**Screening of crystals that contain silver by formation energy**

To find which of 10 crystals that contain silver has a formation energy of -0.250 eV/atom within 0.040 eV/atom, calculations with r2SCAN in the unnamed code were carried out candidate by candidate.

The following table gives the known mean atomic mass of every candidate.

<table>
<tr><th>candidate</th><th>mean atomic mass (u)</th></tr>
<tr><td>MgHfTlAg (F-43m)</td><td>128.8</td></tr>
<tr><td>InAg2Ge (P4/mmm)</td><td>100.8</td></tr>
<tr><td>AlAg (P2_1/m)</td><td>67.4</td></tr>
<tr><td>AlAgS2 (P3m1)</td><td>49.7</td></tr>
<tr><td>InAgSe2 (P4/nmm)</td><td>95.2</td></tr>
<tr><td>Ag3W4 (Fmm2)</td><td>151.3</td></tr>
<tr><td>Zn2AlAgS3O (Cm)</td><td>47.2</td></tr>
<tr><td>Al2CuAgTe4 (I-4)</td><td>92.0</td></tr>
<tr><td>ScZrAg3Hg3 (Pm)</td><td>132.7</td></tr>
<tr><td>Al6NiAg3 (P-3m1)</td><td>54.4</td></tr>
</table>

The selection was guided by earlier results for crystals that contain silver, in which a higher mean atomic mass is mostly accompanied by a higher formation energy.

The first candidate is Ag3W4, whose formation energy was calculated as 0.438 eV/atom.

Too high a result led to the choice of a crystal with a lower mean atomic mass, namely Al2CuAgTe4 (92.0 u), which yielded -0.426 eV/atom.

A straight line through the last two results places the target at a mean atomic mass of about 104.1 u. Of the remaining candidates, InAg2Ge comes nearest (100.8 u), and it gave 0.155 eV/atom.

Drawing a straight line through the last two results gives a mean atomic mass of about 94.7 u. Calculation of InAgSe2, the nearest remaining candidate at 95.2 u, yielded -0.401 eV/atom.

The search was concluded without a match. On the basis of the results obtained and the rule by which the search was guided, the sought crystal would be expected to have a mean atomic mass between 95.2 u and 100.8 u, but none of the remaining untried candidates falls in that range. The closest value found was that of InAgSe2, at -0.401 eV/atom.